The task is to find the share of Al replaced by Ga at which LuAlO3 (R32) has a lattice parameter c of 14.1509 Å, to within 0.0200 Å. Calculations with PBE, run in VASP, are used for this. The setting can take only the values 0, 25, 50, 75 and 100 %, and each run uses one of these.

At 100 %, the starting point, the result is 14.3933 Å. An extreme setting was used first, and the value it produced is above the target. Because no setting lies further out, the search proceeds inward to 75 %, which gives 14.2773 Å. A straight line through the last two points puts the target near 48 %. We run at 50 %, the nearest available setting, and obtain 14.1474 Å. This meets the target of 14.1509 Å within the tolerance. The search is complete.